The task is to find, among 12 crystals of three elements, a crystal whose effective hole mass is 0.275 mₑ within 0.060 mₑ. Each candidate is calculated in turn with PBEsol, using VASP.

From earlier calculations, the candidates have the following band gaps:

| candidate | structure | band gap (eV) |
|---|---|---|
| MnCd2Te3 | Cm | 1.08 |
| K2TeCl6 | Fm-3m | 2.39 |
| Rb4HCl3 | P4/mmm | 3.10 |
| AlIn4P5 | I-4m2 | 0.96 |
| Al6As5P | Cm | 1.32 |
| Si3GeO8 | Pmmm | 3.89 |
| Zr4TiO10 | I4/mmm | 1.46 |
| Si5Ge6Sn | C2 | 0.41 |
| MgSb2O6 | P4_2/mnm | 1.22 |
| Be4CdS5 | I-4m2 | 2.65 |
| NaLiH2 | P4/mmm | 3.50 |
| PbZrO3 | Amm2 | 2.58 |

The choice of candidate rests on a trend from earlier results for crystals of three elements. Those with a larger band gap mostly show a larger effective hole mass.

1. For the first candidate, Si3GeO8, the result is 1.253 mₑ.
2. Too high, so we move to a smaller band gap. For K2TeCl6, with 2.39 eV, the result is 1.742 mₑ.
3. The step to K2TeCl6 went the wrong way, contrary to the rule of thumb. The band gap is only part of the picture. Since the value lies above the target, we turn to Si5Ge6Sn, whose band gap is smaller at 0.41 eV. It gives 0.120 mₑ.
4. A straight line through the last two points reaches the target at a band gap near 0.60 eV. Closest among the rest is AlIn4P5, with 0.96 eV, giving 0.175 mₑ.
5. The result is too low. With a larger band gap of 1.08 eV, MnCd2Te3 is next and gives 0.301 mₑ.

This crystal is the one sought, and the search ends.